HgS (P6_3mc): adjusting biaxial strain in the (0001) plane to reach a prescribed volume per atom

At what biaxial strain in the (0001) plane does HgS (P6_3mc) attain a volume per atom of 26.582 Å³, to within 0.030 Å³? Calculations with WC in SIESTA are used to answer this. Within this study, a crystal can be evaluated at 0, +0.75, +1.5 and +2.25 % only.

The search begins at 0 %, where the result is 26.026 Å³. The result up to this point is too low. Given that stretching a crystal usually gives it more volume, the setting +0.75 % is examined next. It gives 26.208 Å³.

A linear estimate from the last two runs places the target near +2.29 %. The closest setting available is +2.25 %, which yields 26.583 Å³. This value satisfies the tolerance, and the search therefore ends.